Target: a density of 9.875 g/cm³ for Ta3Nb3Si4 (Amm2), within 0.020 g/cm³. To get there, the biaxial strain in the (001) plane is changed and each run is calculated in UPET with PET-OMat-S. Runs can be done only at -1.6, -0.8, 0, +0.8 and +1.6 %.

Beginning with 0 %, the value comes out at 9.696 g/cm³. Stretching a crystal usually lowers its density. With the value too low, that points to -0.8 % as the next setting. Result: 9.788 g/cm³. On a linear estimate the target lies at about -1.56 %. The closest setting that can be run is -1.6 %: 9.878 g/cm³. Close enough to 9.875 g/cm³. Stopped after three runs.